Which of these 11 crystals that contain aluminium has a minimum direct gap of 0.7 eV, within 0.1 eV? The minimum direct gap is calculated with r2SCAN in VASP, one candidate at a time. Before these calculations, all structures had been relaxed with PBE. For every candidate, the mean atomic mass is known in advance. Here it is:

```json
[
  {"candidate": "YAlO3 (R-3c)", "mean atomic mass (u)": 32.8},
  {"candidate": "AlBiO3 (C2/m)", "mean atomic mass (u)": 56.8},
  {"candidate": "ZnAl2P2I2 (C2)", "mean atomic mass (u)": 62.2},
  {"candidate": "InAlN2 (R-3m)", "mean atomic mass (u)": 42.5},
  {"candidate": "Al3InN4 (P-6m2)", "mean atomic mass (u)": 31.5},
  {"candidate": "YAl3N4 (Cmmm)", "mean atomic mass (u)": 28.2},
  {"candidate": "AlGaCu2O4 (C2/m)", "mean atomic mass (u)": 36.0},
  {"candidate": "ScAlInN3 (P-3m1)", "mean atomic mass (u)": 38.1},
  {"candidate": "Al2SbAs (P3m1)", "mean atomic mass (u)": 62.7},
  {"candidate": "LaAlO3 (Imma)", "mean atomic mass (u)": 42.8},
  {"candidate": "ScAl6InN8 (R-3m)", "mean atomic mass (u)": 27.1}
]
```

Among crystals that contain aluminium, a higher mean atomic mass has mostly gone with a smaller minimum direct gap in earlier results. That is a useful guide for picking the next candidate. The search starts with Al3InN4, which gives 2.6 eV. That is above the target. Next comes LaAlO3, with a higher mean atomic mass of 42.8 u, and it gives 4.4 eV. This does not follow the rule of thumb: LaAlO3 moves away from the target. Other factors besides the mean atomic mass play a part, so more candidates are tried. Since the result is above the target, a crystal with a higher mean atomic mass comes next. ZnAl2P2I2, at 62.2 u, gives 1.8 eV. Since the result is above the target, a crystal with a higher mean atomic mass comes next. Al2SbAs, at 62.7 u, gives 0.7 eV. That is close enough to 0.7 eV, which makes this the crystal the search was after.